The search concerns 11 crystals that contain aluminium, of which one with a density of 6.08 g/cm³ (within 0.20 g/cm³) is wanted. Each density is calculated separately with PBEsol in the unnamed plane-wave code.

The table below gives the mean atomic mass, which is known beforehand for each candidate.

```
candidate,mean atomic mass (u)
AlHO2 (Cmc2_1),15.0
AlCu3 (Cu3Au type),54.4
Al2O3 (Amm2),20.4
AlSn (WC type),72.8
AlV4C3 (P6_3/mmc),33.3
Sc3AlN4 (P-43m),27.2
AlAs (wurtzite),51.0
Cr2AlC (P6_3/mmc),35.7
AlFe (CsCl type),41.4
AlNi2 (P-3m1),48.1
ScAl3 (Amm2),31.5
```

Earlier results for crystals that contain aluminium indicate that a higher mean atomic mass mostly comes with a higher density, and the candidates are chosen with this in mind. A density of 7.54 g/cm³ is obtained for the first candidate, AlCu3. Too high a value is obtained, so the search moves to a lower mean atomic mass. For AlFe, with 41.4 u, the result is 5.97 g/cm³. The crystal sought is thus found after two runs.